Using MACE-MPA-0+D3(BJ) in MACE, we calculate the longitudinal speed of sound of 14 crystals that contain aluminium one at a time until we find one at 8.9 km/s, within 0.2 km/s. Below is the mean atomic mass of each candidate, which is available before any of the new calculations.

| candidate | structure | mean atomic mass (u) |
|---|---|---|
| Al3BiAs2 | Imm2 | 73.3 |
| Al3BP2N2 | P-4m2 | 22.7 |
| GaAlN2 | P3m1 | 31.2 |
| AlGaIn3N5 | R3m | 51.1 |
| BaHfAl2O6 | P4/mmm | 46.6 |
| ZnAl4CdO8 | F-43m | 29.6 |
| AlCd2CuTe4 | I-42m | 103.2 |
| Y2Al3GaN6 | Cm | 34.4 |
| Al5As3P2 | R3m | 42.2 |
| Al2GaInS6 | R3 | 43.1 |
| LuAl2InO6 | Cm | 44.0 |
| ScAlO3 | R3c | 24.0 |
| Sc7AlN8 | Fmm2 | 28.4 |
| HfAl2SnO6 | P4/mmm | 44.7 |

A useful guide comes from earlier results for crystals that contain aluminium: where the mean atomic mass is higher, the longitudinal speed of sound is mostly lower.

1. The first candidate is Sc7AlN8, and its longitudinal speed of sound comes out as 8.6 km/s.
2. Since the value is too low, we picked ScAlO3, which has a lower mean atomic mass of 24.0 u. The result is 8.9 km/s.

This crystal is the one we were looking for, so the search stops here.